The question addressed here is at which pressure the volume per atom of AlGaAg2O4 (C2/m) reaches 10.257 Å³, within 0.050 Å³, and it is answered by PBEsol calculations in VASP. Calculations are available only at 0, 5, 10, 15 and 20 GPa, so the answer can be given only in terms of these settings.

The first run, at 0 GPa, gives 10.851 Å³. It is established that pressure lowers the volume per atom. As the value found up to this point is too high, the search continued at 5 GPa, where the calculation gave 10.516 Å³. The last two runs, joined by a straight line, suggest that the target lies at about 8.9 GPa. The next run therefore uses 10 GPa, the nearest setting available, and gives 10.230 Å³. The result is thus within the tolerance, which concludes the search after three runs.